# Selecting one of the films with (110) faces by its ionisation energy

The aim of this search is an ionisation energy of 4.047 eV within 0.200 eV among 14 films with (110) faces. The ionisation energy of each candidate was calculated individually with r2SCAN in the unnamed code. Earlier calculations provide the band gap for each candidate, as listed in the following table.

```
candidate       crystal structure                    film  band gap (eV)
HfCu2Se3(110)                C2/m                   3.7 Å           1.29
Mg2As2O7(110)                C2/m                  10.4 Å           4.33
K2NaAlF6(110)               Fm-3m                   8.6 Å           6.32
GaSb(110)             zinc blende                  17.1 Å           0.69
Mg2C(110)            antifluorite                   7.7 Å           0.54
SnO2(110)                    Pbcn                   7.3 Å           2.01
TaCrO4(110)                I4_1md                   4.6 Å           1.81
TlPbI3(110)                  Cmcm                   8.7 Å           2.90
SrGeF6(110)                 Fm-3m                   5.9 Å           6.44
SrZn2CdO4(110)                  –  9 Å, Sr at the surface           0.38
LiGe2N3(110)               Cmc2_1                   9.6 Å           2.88
Cs2PtH3F3(110)               Fmm2                  12.4 Å           2.97
K2SiF6(110)                 Fm-3m                  11.4 Å           7.95
Li2S(110)            antifluorite                   8.1 Å           4.13
```

I picked the next candidate using a trend seen in earlier results for films with (110) faces, where those with a larger band gap mostly also have a higher ionisation energy.

The first candidate is LiGe2N3(110), whose ionisation energy comes out as 5.864 eV.

To bring the result down, I turned to Mg2C(110), which has a smaller band gap of 0.54 eV. Its result is 3.997 eV.

That is within the tolerance of the target, and I stopped the search at this crystal.